## Adjusting the biaxial strain in the (001) plane to reach a set band gap in HBr (Cmc2_1)

Using HSE06@PBE in GPAW, we determined the biaxial strain in the (001) plane required for the band gap of HBr (Cmc2_1) to equal 5.80 eV within 0.01 eV. The structures were not relaxed in this step but had already been optimised with r2SCAN+D3(BJ). Runs are available at -2.4, -1.2, 0, +1.2 and +2.4 % and at no other settings.

An initial calculation at 0 % returned 5.87 eV.
The result lies above the target. To establish the trend, a second point was calculated at -2.4 %, giving 5.80 eV.
The result is within the tolerance, and no further runs were needed. In total the search took two runs.